**Tuning the minimum direct gap of PbTiO3 (cubic perovskite) by pressure**

The minimum direct gap of PbTiO3 (cubic perovskite) is to be brought to 1.538 eV, within 0.004 eV, by choosing the pressure. The calculations use the unnamed code with PBE+SOC. All structures used here had first been relaxed with PBEsol. Calculations can be done at 0, 2.5, 5, 7.5 and 10 GPa and at no other setting.

Starting at 0 GPa, the result is 1.589 eV. A value that is too high at the outermost setting leaves a single direction open. The search therefore continues with 5 GPa and obtains 1.550 eV. A straight line through the two latest results crosses the target near 6.5 GPa. The closest available setting is 7.5 GPa, and it yields 1.529 eV. The neighbouring settings 5 GPa and 7.5 GPa give results on either side of 1.538 eV, but neither lies within the tolerance. The closer of the two is 7.5 GPa, with 1.529 eV. A straight line between the two results reaches 1.538 eV at about 6.4 GPa.